Our target is an elastic constant C13 of 132.27 GPa for NbP (I4_1md), with a tolerance of 2.00 GPa. The quantity to vary is the pressure. Calculations are done with PET-OMAD-S in UPET. Only the settings 0, 3, 6 and 12 GPa are available for the calculations.

A first calculation at 0 GPa yields 121.06 GPa. A first result below the target at the outermost setting leaves only one direction open. The search therefore turns to 3 GPa and finds 131.98 GPa. This is within the tolerance. The search ends here.